Co2SO (P-6m2): setting the density by changing the pressure

At which pressure does the density of Co2SO (P-6m2) reach 7.185 g/cm³, within 0.010 g/cm³? Calculations with PBEsol in Quantum ESPRESSO 7.5 answer this. Only the values 0, 2.5, 5 and 10 GPa can be sampled in the calculations.

The first run, at 0 GPa, gives 6.899 g/cm³. The last value was too low. It is known that pressure raises the density. This points to 2.5 GPa as the next setting. The run gave 6.977 g/cm³. The last two runs, joined by a straight line, point to about 9.2 GPa. At 10 GPa, the nearest available setting, the result is 7.191 g/cm³. The value is within the tolerance. No further runs are needed. The search took three runs.